Let's find, for ZrTiSiGe (Pm), the pressure at which the volume per atom is 16.544 Å³, allowing 0.060 Å³ either way. The calculations are done with MACE-MPA-0 in MACE 0.3.16. The runs available to us cover 0, 3, 6, 9 and 12 GPa, and nothing in between.

Our first run is at 12 GPa, and it returns 15.785 Å³.

Here is the reasoning. The value is too low, and pressure lowers the volume per atom. Following that, we pick 9 GPa and get 16.026 Å³.

Drawing a straight line through these two points, the target falls at roughly 2.6 GPa. We go to 3 GPa, the closest setting we can use, and get 16.576 Å³.

Close enough to 16.544 Å³, and the search ends after three runs.